Among 15 crystals of space group R-3m that contain nitrogen, a crystal with a shear modulus of 148.5 GPa, within 3.0 GPa, is sought. Calculations with PET-MAD-S 1.6+D3(BJ) in UPET are carried out for one candidate after another. For each candidate, the volume per atom had already been calculated. These values are collected in the table below.

```
candidate   volume per atom (Å³)
YSc2InN4                    12.3
Hf3Si3N8                    10.6
ZnGeN2                       9.4
YSc3Al4N8                   10.1
ScAl2InN4                   10.0
MgGeN2                       9.2
YSc2Al2N5                   10.6
Zr3Si3N8                    10.8
V3Al3N8                      9.5
Sc3Al4InN8                   9.8
YAlN2                       11.2
ScInN2                      11.8
Sc2Al2GaN5                   9.5
Sc2Al2InN5                  10.2
Si3Ge3N8                     8.9
```

In the earlier results for crystals of space group R-3m that contain nitrogen, the shear modulus was mostly lower for crystals whose volume per atom is larger. This trend guided the order in which candidates were examined. The calculation for the first candidate, YSc2InN4, yields 125.0 GPa. With the result too low, ScInN2 is taken next, as its volume per atom of 11.8 Å³ is smaller. It gives 119.5 GPa. Contrary to the rule of thumb, ScInN2 lies further from the target. The volume per atom alone therefore does not decide the result, and the search goes on. With the result too low, YAlN2 is taken next, as its volume per atom of 11.2 Å³ is smaller. It gives 113.6 GPa. The result for YAlN2 has moved away from the target, against the rule of thumb, so the volume per atom is not all that counts. The search is continued. A crystal with a smaller volume per atom is required, as the last value is too low. Sc2Al2InN5, whose volume per atom is 10.2 Å³, yields 158.0 GPa. With the result too high, YSc2Al2N5 is taken next, as its volume per atom of 10.6 Å³ is larger. It gives 146.9 GPa. The target of 148.5 GPa is matched within the tolerance by this crystal, and the search was closed after five runs.